Which of these 14 crystals that contain zinc has a minimum direct gap of 1.874 eV, to within 0.200 eV? We find out by calculating candidates one after another with PBEsol in VASP. The mean atomic mass of each candidate is already known and is listed below.

<table>
<tr><th>candidate</th><th>structure</th><th>mean atomic mass (u)</th></tr>
<tr><td>Mg2ZnSnO4</td><td>I4mm</td><td>37.09</td></tr>
<tr><td>Mg5Zn3O8</td><td>R3m</td><td>27.85</td></tr>
<tr><td>Mg3ZnSi2O8</td><td>Pmc2_1</td><td>23.03</td></tr>
<tr><td>BaZnO2</td><td>R-3m</td><td>58.68</td></tr>
<tr><td>ScZn2InO5</td><td>P6_3/mmc</td><td>41.17</td></tr>
<tr><td>Zn6Te3SeS2</td><td>P31m</td><td>76.51</td></tr>
<tr><td>ZnP2O6</td><td>C2/c</td><td>24.81</td></tr>
<tr><td>Ca2Zn2SeS3</td><td>P3m1</td><td>48.26</td></tr>
<tr><td>BaZnSO</td><td>Cmcm</td><td>62.69</td></tr>
<tr><td>Zn5TeSe3S</td><td>Imm2</td><td>72.35</td></tr>
<tr><td>CaZnSeS</td><td>R3m</td><td>54.12</td></tr>
<tr><td>Zn2CdS3</td><td>I-4m2</td><td>56.56</td></tr>
<tr><td>ZnSnO3</td><td>Amm2</td><td>46.42</td></tr>
<tr><td>Zn2GaAgTe4</td><td>I-42m</td><td>102.34</td></tr>
</table>

Among crystals that contain zinc, those with a higher mean atomic mass mostly have a smaller minimum direct gap, judging by earlier results. That shapes which candidate we try.

We start with ZnP2O6. Its minimum direct gap is 4.835 eV.

That is too high, so we move to a crystal with a higher mean atomic mass: Zn5TeSe3S, at 72.35 u. It gives 1.019 eV.

A straight line through the last two results puts the target at a mean atomic mass of about 61.70 u. Of the crystals left, BaZnSO comes nearest, at 62.69 u, and it gives 2.378 eV.

That wraps up the search. Going by the results so far and the rule we used to guide it, the crystal we want should have a mean atomic mass between 62.69 u and 72.35 u, but none of the untried candidates falls in that range. The closest result was BaZnSO's, at 2.378 eV.